### Finding the biaxial strain in the (0001) plane that gives WMoSe4 (P-6m2) the wanted mean nearest-neighbour distance

For WMoSe4 (P-6m2), I look for the biaxial strain in the (0001) plane that brings the mean nearest-neighbour distance to 2.544 Å, with a tolerance of 0.002 Å. Each run is a GFN1-xTB calculation in tblite 0.8.0. I can only run the calculation at the following settings: -1.2, 0, +1.2 and +2.4 %.

A run at +2.4 % comes first, and it yields 2.567 Å. My result is too high at this point. Since stretching a crystal usually moves its atoms apart, the next setting should be +1.2 %. It gives 2.557 Å.

A linear estimate based on the last two runs gives about -0.4 %. Since 0 % is the nearest setting available, I run it and find 2.547 Å. The direction was right and the step too small. At -1.2 %, further on, the value is 2.539 Å. The search ends without a match. -1.2 % and 0 % are neighbouring settings whose results bracket 2.544 Å, yet both miss the tolerance. I report 0 % as the closest, at 2.547 Å, and a linear interpolation puts the target near -0.5 %.